# Control of the minimum direct gap of K2O (antifluorite) by strain along [001] under uniaxial stress

We determine, with r2SCAN in Quantum ESPRESSO 7.5, the strain along [001] under uniaxial stress at which K2O (antifluorite) attains a minimum direct gap of 2.760 eV to within 0.005 eV. The underlying crystal structures were obtained by relaxation with PBEsol. Calculations are available only at -1.6, -0.8, 0, +0.8 and +1.6 %.

At 0 %, the result is 2.736 eV. Too low, but the trend is not yet known. A second run at +1.6 % yields 2.677 eV.

The linear estimate is about −0.65 %. Its nearest available setting, −0.8 %, returns 2.757 eV. This satisfies the tolerance, and the search is complete after three runs.